I wanted to know at which share of In replaced by Ga the formation energy of AlIn4As3P2 (Cm) reaches -0.332 eV/atom, within 0.006 eV/atom. I answered this with calculations using PET-OMAD-S in UPET. Calculations are possible at 0, 25, 50, 75 and 100 % only, and at no other setting.

A first calculation at 100 % gives -0.371 eV/atom. My first run used a setting at one end of the range, and its value came out too low. That leaves only the settings on one side, so I ran 50 % next. It gives -0.299 eV/atom. A straight line through the last two runs reaches the target at about 73 %. The nearest setting available is 75 %, which gives -0.335 eV/atom. That result lies close enough to the target of -0.332 eV/atom, and the search stops after three runs.

The runs described above are listed below in chronological order.

```
share replaced (%)  formation energy (eV/atom)
100                                     -0.371
50                                      -0.299
75                                      -0.335
```